The elastic constant C44 of crystals with the cubic perovskite structure: locating a target value

We have 9 crystals with the cubic perovskite structure. We look for one with an elastic constant C44 of 48.8 GPa, within 2.0 GPa. Each candidate is calculated separately with CHGNet 0.3.0, using the chgnet package. We already know the mean nearest-neighbour distance of every candidate from earlier calculations. The values are as follows.

| candidate | mean nearest-neighbour distance (Å) |
|---|---|
| CsGeI3 | 3.2578 |
| HfPbO3 | 2.2490 |
| CsGeBr3 | 3.0320 |
| SrSnO3 | 2.2277 |
| CsGeCl3 | 2.8989 |
| BaTaO3 | 2.2372 |
| SnPbO3 | 2.2342 |
| BaMoO3 | 2.2497 |
| BaIrO3 | 2.2115 |

Among crystals with the cubic perovskite structure, a larger mean nearest-neighbour distance mostly goes with a lower elastic constant C44. This is known from earlier results, and it guides our choice. For BaMoO3, the first candidate, we get 31.7 GPa. We are too low. A crystal with a smaller mean nearest-neighbour distance should help. BaIrO3 has 2.2115 Å and gives 47.3 GPa. This crystal is the one we were looking for.